Among 11 crystals that contain ruthenium, the target is a volume per atom of 18.304 Å³ to within 0.300 Å³. Calculations use r2SCAN in the unnamed code and treat one candidate at a time. Known values of mean atomic mass for all candidates:

```
candidate                  mean atomic mass (u)
NbCuRhRu (P4mm)                           90.11
YRu2Si2 (I4/mmm)                          69.44
Ru3Ge (P6_3/mmc)                          93.96
AlRuO3 (cubic perovskite)                 35.21
ZrRu2Si2 (I4/mmm)                         69.91
Ru2AsTe (Pmm2)                           101.17
Ba2RuSnO6 (Fm-3m)                         59.04
Al4RhRu3 (Im-3m)                          64.26
HfTi4RuC2N4 (C2)                          45.92
Al5CuRuW (P4/mmm)                         60.42
Al2Ru3Mo3 (R32)                           80.63
```

Earlier results show a trend for crystals that contain ruthenium. Those whose mean atomic mass is higher mostly have a larger volume per atom, and this guides the selection.

1. First, ZrRu2Si2 is calculated. Its volume per atom is 15.516 Å³.
2. Below target, so the search moves to Ru3Ge, with a higher mean atomic mass (93.96 u), and obtains 13.742 Å³.
3. The result for Ru3Ge moved away from the target, against the rule of thumb, so the mean atomic mass is not all that counts. The search continues. Since the value is below the target, the next candidate has a higher mean atomic mass: Ru2AsTe at 101.17 u, giving 18.109 Å³.

This crystal meets the target of 18.304 Å³, and the search stops here.